Our goal is a volume per atom of 19.0 Å³ for Ag3Au3Sb2 (R3m), within 0.1 Å³, and the setting we can change is the pressure. We find it by running PBEsol calculations in VASP. We cannot choose any setting we like here. The only ones we can run are 0, 4, 8 and 16 GPa.

To start, we run the calculation at 16 GPa. It gives 17.0 Å³. Let us use what we know from physics. The current value is too low, and pressure lowers the volume per atom. That points us toward 8 GPa, and the calculation gives 17.9 Å³. If we draw a straight line through the last two results, it meets the target at roughly −1.8 GPa. We take the closest available setting, 0 GPa, and get 19.0 Å³. We have reached 19.0 Å³ within the tolerance, and the search ends here.

It helps to see all the runs side by side, so they are summarized below in the order in which they were done.

```
pressure (GPa)  volume per atom (Å³)
16                              17.0
8                               17.9
0                               19.0
```